The aim is to identify, among 13 films with (110) faces, a crystal whose ionisation energy is 3.4 eV to within 0.2 eV. Candidates are calculated one after another with PBE using GPAW. Earlier calculations give the following values of mean nearest-neighbour distance for the candidates.

| candidate | crystal structure | film | mean nearest-neighbour distance (Å) |
|---|---|---|---|
| BaSrO2(110) | P4/mmm | 8.2 Å | 2.602 |
| GaCuSe2(110) | I-42d | 12.0 Å | 2.412 |
| KCl(110) | CsCl type | 16.3 Å | 3.289 |
| RbKAu2(110) | Heusler | 14.5 Å | 3.500 |
| Na2ClF(110) | P4/mmm | 8.0 Å | 2.474 |
| Li2Te(110) | antifluorite | 11.5 Å | 2.771 |
| SiO2(110) | I-4 | 6.3 Å | 1.599 |
| Ba2Te3(110) | I4_1md | 9.4 Å | 3.168 |
| Li3As(110) | Fm-3m | 6.5 Å | 2.541 |
| BN(110) | zinc blende | 6.4 Å | 1.512 |
| Mg2As2O7(110) | C2/m | 5.2 Å | 1.772 |
| NbBO4(110) | I4_1/amd | 6.7 Å | 1.581 |
| BeS(110) | zinc blende | 5.2 Å | 2.053 |

Earlier results for films with (110) faces show that those with a larger mean nearest-neighbour distance mostly have a lower ionisation energy. This guides the choice of the next candidate.

The first calculation, for BN(110), yields 6.5 eV. As the result exceeds the target, the next candidate should have a larger mean nearest-neighbour distance. Li2Te(110), with 2.771 Å, yields 5.1 eV. To bring the result down, a crystal with a larger mean nearest-neighbour distance is chosen, namely KCl(110) at 3.289 Å, and it yields 5.6 eV. KCl(110) moved the result away from the target, showing that the mean nearest-neighbour distance is not all that matters. To bring the result down, a crystal with a larger mean nearest-neighbour distance is chosen, namely RbKAu2(110) at 3.500 Å, and it yields 3.4 eV. With this result the target of 3.4 eV is met within the tolerance, and this crystal is therefore the answer.